This section records a search for the biaxial strain in the (100) plane at which the volume per atom of YSi (Cmcm) equals 22.43 Å³ to within 0.08 Å³. All runs used MACE-MPA-0 in MACE 0.3.16. Only the settings -2.4, -1.2, 0, +1.2 and +2.4 % are open to calculation here.

I started at 0 %, which gives 21.72 Å³. The current value is too low. From physics, stretching a crystal usually gives it more volume. The next setting is therefore +2.4 %, and there the value is 22.48 Å³. This is within the tolerance, so I ended the search here.